This entry records a search over share of In replaced by Al for InAs (zinc blende). The target is a bulk modulus of 56 GPa, within 1 GPa, and each run is a PBEsol calculation in Quantum ESPRESSO. The available runs cover 0, 25, 50, 75 and 100 % and nothing in between.

At 50 % the result is 64 GPa.

Since the result is too high and one point gives no direction, I add a run at 75 %. It gives 68 GPa.

That moved away from the target. I switch to 25 %, on the other side, and get 60 GPa.

Right direction, but not far enough. At 0 % the result is 56 GPa.

That is close enough, so no further runs were needed.

For reference, here are all the runs from this entry, in the order they were made.

| share replaced (%) | bulk modulus (GPa) |
|---|---|
| 50 | 64 |
| 75 | 68 |
| 25 | 60 |
| 0 | 56 |